For AlGa2InO6 (Cm), the band gap depends on pressure. The aim is a value of 1.658 eV, within 0.040 eV. The calculations are done with LDA in GPAW. These calculations used fixed structures. They had been relaxed earlier with PBE. The settings at which a calculation may be performed are restricted to 0, 3, 6, 9 and 12 GPa.

Start at 6 GPa. The result is 2.151 eV.

Too high so far. One point cannot show the trend. The next run is at 9 GPa, and it gives 2.213 eV.

The result got worse. The search turns around to 3 GPa. The value there is 1.682 eV.

This is within the tolerance. The search ends here.